Which of 14 crystals that contain magnesium has a refractive index of 1.840, within 0.040? I worked through them one at a time with PBEsol calculations in VASP 6.6.1.

Earlier calculations give the band gap of each candidate, listed in the table below.

```
candidate,structure,band gap (eV)
MgZn3F8,Immm,3.9
Mg2OsH6,Fm-3m,3.2
MgAlInO4,R3m,2.6
Mg3Zn2CdSe3S3,P31m,1.7
MgAgBO3,P6_3/mmc,0.6
MgZn2O3,R3,1.4
MgZrB2O6,R-3,4.3
MgZnSe2,P6_3mc,1.6
NaMgF3,cubic perovskite,6.0
Mg3H2Cl4,I4/mmm,3.7
Mg7ZnS8,Cmmm,1.8
MgZn2BeTe4,P3m1,1.6
MgZn5S6,P3m1,2.2
MgCdTe2,P-4m2,1.4
```

For crystals that contain magnesium, earlier results show that those with a larger band gap mostly have a lower refractive index, so I used that to guide the choice.

I started with MgZn5S6, which gives 2.388.

This is too high, so a crystal with a larger band gap is next: MgZrB2O6, with 4.3 eV. It gives 1.910.

Since the value is too high, the next choice is NaMgF3, whose band gap is larger at 6.0 eV. The result is 1.391.

I'm wrapping this up after three runs without finding a suitable crystal. The results and the search rule both put the band gap I need between 4.3 eV and 6.0 eV, with 1.840 as the goal. Of the remaining candidates, none lies in that interval. The best I have is MgZrB2O6, which came out at 1.910.